The aim here is to find the pressure that gives Al2In (I4/mmm) a density of 5.523 g/cm³, within 0.040 g/cm³. All runs use PBEsol, in GPAW. Runs are available only at 0, 4, 8 and 12 GPa.

The first run, at 0 GPa, gives 4.838 g/cm³. The result so far is too low. Since pressure raises the density, the next setting is 4 GPa. It gives 5.117 g/cm³. By a linear estimate from the last two runs, the target lies at about 9.8 GPa. The next run is at 8 GPa, the closest setting. It gives 5.348 g/cm³. A straight line through the last two points crosses the target at about 11.0 GPa. The run at 12 GPa, the nearest setting, gives 5.550 g/cm³. The result is close enough to the target. The search took four runs.

The following table gives every run in this section, in the order in which it was carried out.

| pressure (GPa) | density (g/cm³) |
|---|---|
| 0 | 4.838 |
| 4 | 5.117 |
| 8 | 5.348 |
| 12 | 5.550 |